The search determines the pressure at which the density of In (I4/mmm) reaches 7.25 g/cm³ to within 0.03 g/cm³, using RPBE calculations in GPAW. Values exist only at 0, 1, 2, 3 and 4 GPa, with no intermediate settings.

The search starts at 0 GPa, with 6.73 g/cm³. The value so far is too low. Since pressure raises the density, the next run uses 2 GPa, which gives 7.11 g/cm³.

A linear estimate places the target at about 2.7 GPa. The run at the nearest setting, 3 GPa, yields 7.27 g/cm³. This meets the target within the tolerance and concludes the search.

The following table lists all runs in chronological order.

| pressure (GPa) | density (g/cm³) |
|---|---|
| 0 | 6.73 |
| 2 | 7.11 |
| 3 | 7.27 |